We want the pressure at which Na2HgGeO4 (Pmm2) has a density of 6.699 g/cm³, give or take 0.010 g/cm³, and find it with SevenNet-0+D3(BJ) in SevenNet 0.13.0. Only the settings 0, 1.5, 3 and 4.5 GPa are available for runs.

Starting at 0 GPa, the result is 6.608 g/cm³. The current value is too low. It is known that pressure raises the density, so 1.5 GPa is the sensible next step. The run at 1.5 GPa gives 6.705 g/cm³. That is within the tolerance, and the search is complete. By interpolation between the runs, exactly 6.699 g/cm³ would fall at about 1.41 GPa.